Using VASP with PBEsol, we determined which biaxial strain in the (0001) plane brings the minimum optical phonon frequency of MgGeN2 (R-3m) to 202.99 cm⁻¹, allowing a deviation of 1.00 cm⁻¹. Runs are available at -2, -1, 0, +1 and +2 % and at no other settings.

The first run, at 0 %, gives 213.11 cm⁻¹. The value is too high. A further run at +1 % was needed to determine the direction of the trend, and gives 206.10 cm⁻¹.

The previous step fell short of the target while moving the right way. The next setting, +2 %, gives 199.44 cm⁻¹. Between the neighbouring settings +1 % and +2 % the result passes through the target of 202.99 cm⁻¹, but neither setting itself comes within the tolerance. The best available result is therefore that for +1 %, 206.10 cm⁻¹. On a linear interpolation, the target corresponds to about +1.5 %.